**Density of BaFeCoAs2 (I-4m2) versus biaxial strain in the (001) plane: search for a target value**

The density of BaFeCoAs2 (I-4m2) should reach 6.790 g/cm³, within 0.010 g/cm³. The biaxial strain in the (001) plane needed for this is found by PET-OMat-S calculations in UPET 0.3.1. Results can be obtained for -2, -1, 0, +1 and +2 %, but not for intermediate or other settings.

At 0 %, the first run yields 6.712 g/cm³. As the value is too low and stretching a crystal usually lowers its density, the next run uses -1 %. The result is 6.738 g/cm³. A linear estimate from the last two runs gives about -3.0 %. The closest setting available is -2 %, which yields 6.788 g/cm³. The target of 6.790 g/cm³ is reached at -2 %, with 6.788 g/cm³, after three runs.

Summary of all runs in order of execution:

```
strain (%)  density (g/cm³)
0                     6.712
-1                    6.738
-2                    6.788
```